### Biaxial strain in the (001) plane as a handle on the minimum direct gap of BaSrHf2O6 (Fm-3m)

Task: find the biaxial strain in the (001) plane at which the minimum direct gap of BaSrHf2O6 (Fm-3m) reaches 3.522 eV, within 0.004 eV. Each trial is a WC calculation in SIESTA 5.4.2. Structures were not relaxed with the method used here but earlier, with r2SCAN. Runs can only be set up at the following settings: -3.6, -2.4, -1.2 and 0 %.

The first run, at -2.4 %, gives 3.496 eV. The value is too low. One run alone does not tell the direction, so we try -3.6 % next and get 3.463 eV. The last two runs, joined by a straight line, point to about -1.5 %. At -1.2 %, the nearest setting available, the result is 3.525 eV. That is close enough to 3.522 eV: -1.2 % gives 3.525 eV, and three runs were needed.